The task is to find which of 12 crystals of four elements has a shear modulus of 27 GPa, within 4 GPa. We calculate the shear modulus one candidate at a time with PET-OMat-S in UPET.

The table below lists the mean nearest-neighbour distance of each candidate from earlier calculations.

```
candidate    structure  mean nearest-neighbour distance (Å)
Fe2CoPt2Ru3       Pmm2                                2.603
ScAgSeS             Cc                                2.516
AlGaFe4Co6      I4/mmm                                2.456
NbV2RuO8          C2/m                                1.966
AlGaInAs3           Pc                                2.509
In4BiSbP2         Pmm2                                2.697
Si5GeP2N6           Pm                                1.823
Co4NiCu5Pt2       Pmm2                                2.512
AlGa2InSb4          Cm                                2.710
Zr2HfVN4          C2/m                                2.211
Al6Sb4AsP           Pm                                2.548
Sn4TeSe2S         C2/m                                3.009
```

Earlier results show a trend within crystals of four elements. A larger mean nearest-neighbour distance mostly comes with a lower shear modulus, which points to the next candidate.

1. Starting with Zr2HfVN4, we obtain 127 GPa.
2. The result exceeds the target. We move to a larger mean nearest-neighbour distance and take Sn4TeSe2S (3.009 Å), which yields 19 GPa.
3. Too low. The next choice is AlGa2InSb4, with a smaller mean nearest-neighbour distance of 2.710 Å, and it returns 24 GPa.

AlGa2InSb4 meets the target with 24 GPa, after three runs.